We look for the biaxial strain in the (0001) plane that gives VGaC2 (P3m1) a mean nearest-neighbour distance of 1.947 Å, within 0.002 Å, using PBEsol calculations in GPAW. The available runs cover 0, +1.2, +2.4 and +3.6 % and nothing in between.

At +2.4 %, the first calculation yields 1.972 Å.

The value so far is too high. Since stretching a crystal usually moves its atoms apart, the next setting to try is 0 %, which gives 1.948 Å.

This lies close enough to the target to end the search.